Target: a volume per atom of 12.90 Å³ for InAlN2 (P3m1), within 0.02 Å³. Variable: biaxial strain in the (0001) plane. Method: WC in SIESTA. The set of possible settings is fixed. It consists of -0.8, 0, +0.8 and +1.6 %.

The first run is at 0 %. It gives 13.06 Å³.
Because stretching a crystal usually gives it more volume and the current value is too high, the next setting to try is −0.8 %. This yields 12.91 Å³.
The target was 12.90 Å³. This result is within the tolerance, so the search ends.